### Finding the biaxial strain in the (0001) plane that gives NaScO2 (R-3m) the wanted basal-plane lattice thermal conductivity at 300 K

Question: which biaxial strain in the (0001) plane brings the basal-plane lattice thermal conductivity at 300 K of NaScO2 (R-3m) to 10.5 W/(m K), within 0.3 W/(m K)? We use PBEsol calculations in Quantum ESPRESSO to find out. Pick the setting from this list: -1, 0, +1 and +2 %. Other values cannot be run.

Run 1 is at 0 %. We get 14.6 W/(m K).

The result is above the target. To find the direction, we run at -1 %. This gives 16.6 W/(m K).

From the last two runs, a straight line points to about +2.0 %. We use +2 %, the nearest available setting. The result is 10.7 W/(m K).

We are close enough to 10.5 W/(m K) now, so we stop. In total we made three runs.